For CaHfAl2O6 (Imm2), we look for the strain along [100] under uniaxial stress that gives a band gap of 6.103 eV within 0.007 eV. Each run is a calculation with HSE06@PBE in GPAW 26.7.0. Structural relaxation was carried out beforehand, with PBEsol. Each run must use one of the following settings: -1.2, 0, +1.2 and +2.4 %.

The first run, at -1.2 %, gives 6.149 eV. An initial value above the target, obtained at the limit of the range, left settings on only one side to try. Next was 0 %: 6.104 eV. This result lies within the tolerance of the target, and the search ends here.